## Search for a wanted longitudinal speed of sound among crystals of space group R3m

Which of 13 crystals of space group R3m has a longitudinal speed of sound of 6.69 km/s, within 0.08 km/s? To answer this, the longitudinal speed of sound is calculated with rigid-ion Morse in LAMMPS for one candidate after another.

The following table gives the mean atomic mass of every candidate. These values are known beforehand.

```
candidate	mean atomic mass (u)
TiZn3NiSiO8	33
TiZnNi3SiO8	32
MgSc2O4	25
CaMgFe4O8	30
ScZnAlO4	29
Mg3Zn4O7	32
Mg3Al2O6	20
Sc2ZnO4	31
Mg4Zn3O7	29
CaZnO2	34
MgScZnAl3O8	25
Mg2Zn3O5	32
CaZnFe4O8	33
```

The selection is guided by a trend seen in earlier results for crystals of space group R3m: a higher mean atomic mass mostly comes with a lower longitudinal speed of sound.

We start with MgSc2O4, which gives 8.28 km/s. That is too high. A candidate with a higher mean atomic mass is needed, so CaZnO2 (34 u) comes next and gives 6.69 km/s. This is the crystal the search was looking for.